### Exercise: searching films that contain tellurium for a wanted electron affinity

This example searches among 9 films that contain tellurium. The goal is an electron affinity of 3.672 eV, within 0.030 eV. Each run calculates one candidate with PBE in GPAW. Structure relaxation was done earlier, with PBEsol.

The table lists the band gap for each candidate. These values come from earlier calculations.

```
candidate        crystal structure    film  band gap (eV)
GaInTeS(100)                Pmn2_1   8.2 Å            0.5
MgZn2Te3(11-20)               P3m1   8.7 Å            2.1
MgHg2Te2S(100)                Imm2   6.7 Å            0.7
Mg2Zn2Te3S(010)                 Cm   6.4 Å            2.0
Zn2CdTe3(100)                I-4m2  11.0 Å            1.5
Pb5TeSe4(110)                 C2/m   8.2 Å            1.0
GeSnTe2(010)                    Cm   4.3 Å            0.7
BeTe(110)              zinc blende   5.9 Å            1.1
HgCdTe2(11-20)                P3m1   6.9 Å            1.5
```

Earlier results for films that contain tellurium show that those with a larger band gap mostly have a smaller electron affinity. We use this to choose the next candidate.

Start with Mg2Zn2Te3S(010). Its electron affinity is 3.461 eV. The value is below the target. The next candidate should have a smaller band gap. We take HgCdTe2(11-20), whose band gap is 1.5 eV. The result is 3.693 eV. This crystal is the one we were looking for.